For ZnS (zinc blende), the strain along [001] under uniaxial stress was sought at which the mean nearest-neighbour distance equals 2.3307 Å, within 0.0004 Å. The answer was obtained from PET-MAD-S 1.6 calculations in UPET 0.3.1. Calculations are restricted to the settings -2, -1, 0, +1 and +2 %, and no others can be run.

A value of 2.3341 Å was obtained from the first run, at 0 %. So far the value is too high. The next setting, -1 %, was picked on the side indicated by the fact that stretching a crystal usually moves its atoms apart, and it gave 2.3323 Å. By a linear estimate through the last two runs, about -1.9 % would be needed. At -2 %, the nearest setting available, 2.3306 Å was obtained. With this result the target of 2.3307 Å is reached within the tolerance, and the search was ended after three runs.